# Locating the biaxial strain in the (0001) plane that yields a desired strain normal to the plane for LaPt3B (P6/mmm)

For LaPt3B (P6/mmm), we vary the biaxial strain in the (0001) plane until the strain normal to the plane matches 3.91 % to within 0.30 %, calculated with PBE in SIESTA. Only the settings -1.6, -0.8, +0.8 and +1.6 % are admissible for the calculations.

A first calculation at +1.6 % returns -2.80 %.

+0.8 % is chosen next because the value is too low and a crystal that is stretched in a plane usually gets thinner across it. This run gives -1.59 %.

Right direction, insufficient step: we continue to -1.6 % and obtain 3.75 %.

The search ends at -1.6 %, where the result of 3.75 % matches 3.91 % within tolerance, after three runs.